We have 13 crystals of space group P-6m2 and want the one with a volume per atom of 26.5 Å³, allowing 0.5 Å³. The volume per atom is calculated with rev-vdW-DF2 in CP2K 2026.2 for one candidate at a time.

Each candidate comes with a known mean atomic mass, shown in this table.

| candidate | mean atomic mass (u) |
|---|---|
| TaSeS | 97.3 |
| WSnSe2S2 | 87.4 |
| W3MoSe8 | 106.6 |
| SiGe2C | 46.3 |
| Al2B2SbN3 | 29.9 |
| Al2B2PN3 | 18.6 |
| CaLuH2N | 46.2 |
| WMoTe4 | 131.7 |
| ReSeS | 99.1 |
| MgSnSe2 | 75.2 |
| TiMoS4 | 45.3 |
| Al2B2AsN3 | 24.1 |
| WMoSe4 | 99.3 |

Among crystals of space group P-6m2, earlier results show the volume per atom mostly rising with the mean atomic mass: a higher mean atomic mass usually means a larger volume per atom. This guides the search.

1. The first candidate is Al2B2PN3, and its volume per atom comes out as 15.2 Å³.
2. The value is too low, so we choose WMoSe4, which has a higher mean atomic mass of 99.3 u. The calculation gives 20.9 Å³.
3. We need a higher result, which points to a higher mean atomic mass. WMoTe4, with 131.7 u, gives 26.5 Å³.

This is within the tolerance, so this crystal is the one we were looking for.